Which biaxial strain in the (10-10) plane gives SiGe (R-3m) a maximum zone-centre phonon frequency without LO shift of 458.3 cm⁻¹, to within 0.7 cm⁻¹? Calculations with PET-OMat-S in UPET are used to find out. Consider only 0, +1, +2 and +3 %, since runs at any other setting are not possible here.

We begin at 0 % and obtain 471.7 cm⁻¹.

At the outermost setting the value is too high. The remaining candidates all lie on one side, and the next is +1 %. This run gives 466.6 cm⁻¹.

The line through the two most recent results meets the target at roughly +2.6 %. Rounded to an available setting, this is +3 %, giving 458.4 cm⁻¹.

This lies within the tolerance, and the search ends.

The runs described above are listed below in the order in which they were made.

```
strain (%)	max. phonon at Γ, no LO shift (cm⁻¹)
0	471.7
1	466.6
3	458.4
```